We searched 14 crystals of space group C222 for one with a longitudinal speed of sound of 2.9 km/s, within 0.1 km/s, calculating the longitudinal speed of sound of each candidate in turn with SevenNet-l3i5 in SevenNet.

Before the search began, we collected the mean nearest-neighbour distance of each candidate from earlier calculations, as shown in the table.

| candidate | mean nearest-neighbour distance (Å) |
|---|---|
| CoNiSn8 | 2.70 |
| ZrHfGe2O8 | 1.95 |
| ZrHfNb2O8 | 2.06 |
| NiPdSn8 | 2.75 |
| Ti2NbVGe8 | 2.62 |
| Ti3WO8 | 1.96 |
| AlGaIn4Bi4P2 | 2.73 |
| YCoNi3B | 2.25 |
| AlIn5Sb2As4 | 2.65 |
| Hf3NbO8 | 2.07 |
| Hf2TiO6 | 1.88 |
| CoCuSn8 | 2.71 |
| YCo2Ni2B | 2.24 |
| Zr2CoNi3Si4 | 2.38 |

The choice of the next candidate followed earlier results for crystals of space group C222, in which a larger mean nearest-neighbour distance was mostly accompanied by a lower longitudinal speed of sound. ZrHfGe2O8 was taken first, and its longitudinal speed of sound came out at 6.3 km/s. Since the value was too high, the next candidate had a larger mean nearest-neighbour distance. This was NiPdSn8, with a mean nearest-neighbour distance of 2.75 Å, and it gave 2.9 km/s. That result matched 2.9 km/s within the tolerance, so the search stopped after two runs.